Here is how I looked for the strain along [100] under uniaxial stress that brings the density of LaAlAu3Si (P2/m) to 11.489 g/cm³, within 0.009 g/cm³. All runs used PBEsol in VASP 6.6.1. Runs are possible at -4.5, -3, -1.5 and 0 % and at no setting in between.

I started at -3 %, which gave 11.542 g/cm³.
With the current value too high, and given that stretching a crystal usually lowers its density, the sensible next step was -1.5 %. It produced 11.483 g/cm³.
This lands close enough to the target of 11.489 g/cm³, and the search ended after two runs.
Interpolating between the runs, exactly 11.489 g/cm³ would be reached at about -1.65 %.